Problem: which of 14 point defects in crystals that contain nickel has a substitution energy of 0.6 eV, within 0.1 eV? We calculate the substitution energy one candidate at a time, with r2SCAN in the unnamed code. For each candidate, the change in volume per atom is known from earlier work. We list them here.

```
candidate	crystal structure	defect	change in volume (%)
FeNiSb	R3m	Ag-doped, cell of 24 atoms	3.110
CoNi2Si6	Immm	Cu-doped, cell of 36 atoms	0.302
Ni	fcc	Nb-doped, cell of 27 atoms	2.526
Ga5Ni	I4/mcm	Cu-doped, cell of 24 atoms	1.367
AlNi	R-3m	Co-doped, cell of 32 atoms	-0.148
CaNi4O8	R-3m	S-doped, cell of 26 atoms	1.367
Co3NiSi4	R3	Au-doped, cell of 32 atoms	2.786
NiPdSi	P-62m	Cu-doped, cell of 27 atoms	0.283
Al4Ni3Rh	P4/mmm	Mn-doped, cell of 32 atoms	0.046
CaNi3O4	Pm-3n	S-doped, cell of 32 atoms	3.834
Al5Ni3	C2/m	Ga-doped, cell of 32 atoms	0.004
ScNi2	cubic Laves	Ti-doped, cell of 24 atoms	-1.102
TiNiSi2	Pmmm	Co-doped, cell of 32 atoms	0.132
CoNi2S4	spinel	Bi-doped, cell of 28 atoms	8.549
```

Among point defects in crystals that contain nickel, a larger change in volume per atom mostly goes with a higher substitution energy. This is known from earlier results. It helps us choose the next candidate.

1. A first calculation for Cu-doped Ga5Ni yields a substitution energy of 1.0 eV.
2. The result exceeds the target. The next candidate should have a smaller change in volume per atom. We take Cu-doped CoNi2Si6, whose change in volume per atom is 0.302 %, and obtain 0.8 eV.
3. A linear estimate from the last two results suggests a change in volume per atom of about -0.763 %. Among those left, Ti-doped ScNi2 is nearest, at -1.102 %. Its result is 0.6 eV.

This lies within the tolerance. The search therefore stops at this crystal.